# Effect of strain along [010] under uniaxial stress on the volume per atom of HfGe3O8 (Immm)

Target: a volume per atom of 10.069 Å³ for HfGe3O8 (Immm), within 0.010 Å³. Setting varied: strain along [010] under uniaxial stress. Method: PET-MAD-S 1.6 in UPET 0.3.1. Keep in mind that the calculations are available at -1.5, -0.75, 0, +0.75 and +1.5 % and at no other settings.

At 0 %, the result is 10.161 Å³. At this point the result is too high. It is known that stretching a crystal usually gives it more volume. Following that, the next run uses -0.75 %, and the value there is 10.113 Å³. The last two runs suggest, by a straight line, a setting of about -1.44 %. At -1.5 %, the closest available, the result is 10.064 Å³. This falls inside the tolerance, so no further runs are needed. In total the search took three runs.